Selection among films that contain silicon by density of states near the Fermi level

Calculations with PBE in GPAW 26.7.0, performed for one candidate at a time, were used to find which of 13 films that contain silicon has a density of states near the Fermi level of 0.277 states/eV per atom, within 0.020 states/eV per atom. For each candidate, the table below lists the mean nearest-neighbour distance from earlier calculations.

| candidate | crystal structure | film | mean nearest-neighbour distance (Å) |
|---|---|---|---|
| TiNbSi2(100) | Immm | 3.6 Å | 2.54 |
| ScZrHf2Si4(100) | – | 11 Å, Sc at the surface | 2.61 |
| PdRuSi4(11-20) | R-3m | 4.0 Å | 2.42 |
| Si2Pb(11-20) | P3m1 | 6.3 Å | 2.53 |
| Ti2SiC(100) | Pmn2_1 | 6.0 Å | 2.11 |
| SiGe4C3(11-20) | P3m1 | 8.4 Å | 1.95 |
| CoNiSi4(110) | I4_1/amd | 7.6 Å | 2.33 |
| TaW2Si6(001) | Fmmm | 6.9 Å | 2.56 |
| NiSiGe(110) | half-Heusler | 4.0 Å | 2.34 |
| TaNbSi(11-20) | P3m1 | 6.7 Å | 2.51 |
| TaWSi4(0001) | – | 9 Å, W at the surface | 2.55 |
| HfSi2(100) | Fddd | 3.8 Å | 2.53 |
| MoSiGe(010) | P2_1/m | 3.4 Å | 2.47 |

In earlier results for films that contain silicon, those with a larger mean nearest-neighbour distance were mostly found to have a higher density of states near the Fermi level, and the candidates were selected accordingly. We began with PdRuSi4(11-20), whose density of states near the Fermi level comes out as 0.313 states/eV per atom. With the value above the target, we turned to NiSiGe(110), whose mean nearest-neighbour distance is smaller at 2.34 Å, giving 0.437 states/eV per atom. For NiSiGe(110), the value departs from the target despite the rule of thumb, showing that the mean nearest-neighbour distance is not all that matters. We proceeded with the search. Being too high, the value calls for a smaller mean nearest-neighbour distance. For Ti2SiC(100), with 2.11 Å, the result is 0.414 states/eV per atom. Next, SiGe4C3(11-20) was chosen for its smaller mean nearest-neighbour distance of 1.95 Å, since the previous value was too high. It yields 0.288 states/eV per atom. No other candidates were needed, because this crystal meets the target of 0.277 states/eV per atom within the tolerance.